The aim is a mean nearest-neighbour distance of 2.44 Å for Ga2Se3 (Cc), within 0.01 Å, and the share of Se replaced by Te needed for it is determined by calculation (HSE06, VASP). Calculations can be carried out only at the following settings: 0, 33.3, 66.7, 83.3 and 100 %.

A first run was made at 83.3 %, giving 2.54 Å. As the value is too high and the direction could not yet be judged, a second run was carried out at 66.7 %. A value of 2.48 Å was obtained. The direction of the last step was correct, but it did not go far enough. At 0 %, further on, 2.39 Å was obtained. The linear estimate based on the last two runs is about 37 %. Since 33.3 % is the nearest available setting, it was chosen, giving 2.43 Å. The tolerance is met, so the search is ended here.

For reference, the runs are tabulated below in the sequence in which they were performed.

```
share replaced (%)  mean nearest-neighbour distance (Å)
83.3                                               2.54
66.7                                               2.48
0                                                  2.39
33.3                                               2.43
```